Dependence of the band gap of ZnS (P6_3mc) on pressure

This search determines the pressure that brings the band gap of ZnS (P6_3mc) to 2.163 eV (tolerance 0.010 eV). Each run is an LDA calculation in CP2K 2026.2. Runs are available only at 0, 1.5, 3 and 4.5 GPa.

The first run, at 0 GPa, gives 2.083 eV. With the first run at an end of the range and its result too low, the remaining candidates lie on one side. 3 GPa is run next and gives 2.231 eV. A linear estimate from the last two runs puts the target near 1.6 GPa. The closest setting available is 1.5 GPa, and it yields 2.159 eV. The value falls inside the tolerance, and the search ends here.